At what biaxial strain in the (110) plane does the maximum zone-centre phonon frequency without LO shift of WSi2 (I4/mmm) reach 388.28 cm⁻¹, within 5.00 cm⁻¹? We answer this with optB88-vdW calculations in CP2K 2026.2. Calculations can only be run at the following settings: -3, -1.5, 0, +1.5 and +3 %.

At 0 % the result is 429.60 cm⁻¹. The value lies above the target, so a second point at +3 % was calculated to fix the direction. It gives 385.21 cm⁻¹. That meets the tolerance, and the search finishes after two runs. For exactly 388.28 cm⁻¹, interpolation between the runs suggests about +2.79 %.